The question here is which share of Pt replaced by Au brings the density of states near the Fermi level of Pt (fcc) to 0.934 states/eV per atom within 0.090 states/eV per atom. It is answered with LDA calculations in SIESTA 5.4.2. At settings other than 12.5, 50, 75 and 100 %, no runs could be done.

The first run, at 50 %, gives 0.770 states/eV per atom. Because the value is too low and one run gives no direction, a second calculation is done at 75 %. The result is 0.436 states/eV per atom. The last step led away from the target. Switching to the other side at 12.5 % gives 1.230 states/eV per atom. The neighbouring settings 12.5 % and 50 % gave results on either side of 0.934 states/eV per atom, but neither came within the tolerance. The closer of the two was 50 %, with 0.770 states/eV per atom. A straight line between the two results reaches 0.934 states/eV per atom at about 37 %.